Our question is at what strain along [0001] under uniaxial stress the band gap of GaAs (wurtzite) reaches 1.193 eV, allowing a tolerance of 0.010 eV. To answer it, we run calculations with HSE06@PBE in GPAW 26.7.0. For these calculations we started from crystal structures that had been relaxed with PBEsol. Only -0.75, 0, +0.75 and +1.5 % are available as settings for the runs, and any answer must be chosen from among them.

A first run at 0 % gives us 1.119 eV. The value falls short of the target, but we need a second point to see the trend. At +1.5 % we obtain 0.949 eV. Using a straight line through the last two points, we estimate that the target lies at about -0.65 %. The run at -0.75 %, the nearest available setting, yields 1.198 eV. This is close enough to 1.193 eV to count as a match, so no further runs are needed. In total we made three runs.

Before moving on, let us collect the runs we have just described in one table, keeping the order in which they were done.

```
strain (%)	band gap (eV)
0	1.119
1.5	0.949
-0.75	1.198
```